Searching crystals of the CsCl type for a target maximum zone-centre phonon frequency without LO shift

The aim is to find which of 12 crystals of the CsCl type has a maximum zone-centre phonon frequency without LO shift of 73.3 cm⁻¹ to within 5.0 cm⁻¹. Candidates are taken one at a time and calculated with PBE in CP2K 2026.2. The table below gives the volume per atom for each candidate, taken from earlier calculations.

```
candidate  volume per atom (Å³)
TiRu                     14.628
AlRu                     13.541
TiPt                     16.076
HfOs                     17.195
HfRu                     17.108
AlRh                     13.584
TiOs                     14.790
TiW                      16.020
TiNi                     13.615
HfIn                     22.156
InPb                     30.412
ZrRu                     17.646
```

In crystals of the CsCl type, as earlier results show, the maximum zone-centre phonon frequency without LO shift mostly decreases as the volume per atom becomes larger. This served as our guide in the search.

1. First we calculate HfIn and obtain 137.3 cm⁻¹.
2. To bring the value down, we take InPb, which has a larger volume per atom (30.412 Å³). This gives 71.4 cm⁻¹.

This crystal therefore meets the requirement, which completes the search after two runs.